Calculations with PBE in Quantum ESPRESSO are used to find the pressure at which HgBiO2 (P4mm) has a lattice parameter c of 4.58 Å. A deviation of up to 0.04 Å is accepted. The search is limited to the settings 0, 2, 4 and 8 GPa, since runs are possible there and nowhere else.

Starting at 0 GPa, the calculation gives 4.93 Å. The current result is too high, and pressure usually shortens the lattice parameters. The search therefore continues with 4 GPa, which gives 4.42 Å. A linear estimate from the last two runs points to about 2.7 GPa. The closest setting on offer is 2 GPa. It gives 4.60 Å. This is within the tolerance, and the search ends after three runs.